A Debye temperature of 320.7 K, within 10.0 K, is sought among 12 crystals that contain tin, calculating the candidates one by one with PET-OMat-S in UPET 0.3.1. The table gives the known mean atomic mass of each candidate.

| candidate | structure | mean atomic mass (u) |
|---|---|---|
| BaSnO3 | cubic perovskite | 61 |
| CoSnN2 | P3m1 | 51 |
| Mn6AlSn | P-6m2 | 59 |
| ZrCuSn2 | P4/nmm | 98 |
| Co3Mo3Si2GeSn | Pm | 71 |
| Li2AlGa2Sn | Cm | 50 |
| Hf2GeSn | R3m | 137 |
| Zr5SnN6 | C2/m | 55 |
| In2Pd9Sn | P-3m1 | 109 |
| NiCuPdSn | Pmm2 | 87 |
| Ni2CuAuSn2 | P-3m1 | 103 |
| PtSn3Se4S4 | C2/m | 83 |

The choice is guided by earlier results for crystals that contain tin, in which the Debye temperature is mostly lower where the mean atomic mass is higher. First, BaSnO3 is calculated, giving 480.1 K. Too high. Moving to a higher mean atomic mass, the next candidate is Ni2CuAuSn2 (103 u), which gives 168.6 K. A straight line through the two latest results suggests a mean atomic mass near 82 u. The remaining crystal closest to it is PtSn3Se4S4 (83 u), with a result of 232.0 K. The result is too low, which points to a lower mean atomic mass. The next candidate is therefore Co3Mo3Si2GeSn, with a mean atomic mass of 71 u, and it gives 324.6 K. The result meets the target of 320.7 K within the tolerance, so this is the crystal sought.